## Finding the biaxial strain in the (001) plane that gives HfWO4 (Cmmm) a chosen mean nearest-neighbour distance

We want the biaxial strain in the (001) plane at which HfWO4 (Cmmm) has a mean nearest-neighbour distance of 2.053 Å. A deviation of up to 0.002 Å is acceptable. The calculations use PBE in CP2K. Only the settings -2.4, -1.2, 0, +1.2 and +2.4 % are open to us.

The first run, at 0 %, gives 2.034 Å.

At this point the value is too low. A known fact helps here: stretching a crystal usually moves its atoms apart. It points the search toward +1.2 %. The value for +1.2 % is 2.044 Å.

A linear estimate from the last two runs points to about +2.3 %. The closest setting we can use is +2.4 %. The result there is 2.053 Å.

The result is close enough to 2.053 Å. The search is complete after three runs.

For reference, the next table gathers all of these runs in the order in which they were done.

```
strain (%),mean nearest-neighbour distance (Å)
0,2.034
1.2,2.044
2.4,2.053
```